## Target lattice parameter a of Al3Cu2Ru5 (P2/m) via control of pressure

Objective: find the pressure at which the lattice parameter a of Al3Cu2Ru5 (P2/m) reaches 6.5317 Å within 0.0080 Å. Each run is a PBEsol calculation in GPAW. Runs are available only at the following settings: 0, 5, 10, 15 and 20 GPa.

Starting at 0 GPa, the result is 6.6027 Å. As pressure usually shortens the lattice parameters, a value that is too high indicates on which side to continue. The next run uses 10 GPa and yields 6.5164 Å. Bracket: 0 GPa to 10 GPa. Next setting: 5 GPa. Result: 6.5579 Å. Between 5 GPa and 10 GPa, two neighbouring settings, the computed value passes through the target of 6.5317 Å. Neither run lies within the tolerance, however. The nearest value, 6.5164 Å, belongs to 10 GPa. A linear fit through both results reaches the target at about 8.2 GPa.